It was to be determined at which pressure the lattice parameter c of SiSbAsO7 (P6_3) comes to 11.3306 Å within 0.0900 Å. Calculations were performed with SevenNet 0.13.0 at the SevenNet-l3i5 level. Calculations can be performed only at the following settings: 0, 5, 10 and 20 GPa.

A first calculation was made at 5 GPa, yielding 12.9247 Å.

So far the result is too high. It is known that pressure usually shortens the lattice parameters. Accordingly, 10 GPa is chosen as the next setting, and 12.5882 Å is obtained.

As the last step fell short in the correct direction, the next run was performed at 20 GPa. It gave 11.3867 Å.

The target of 11.3306 Å is thus met within the tolerance, and the search is ended after three runs.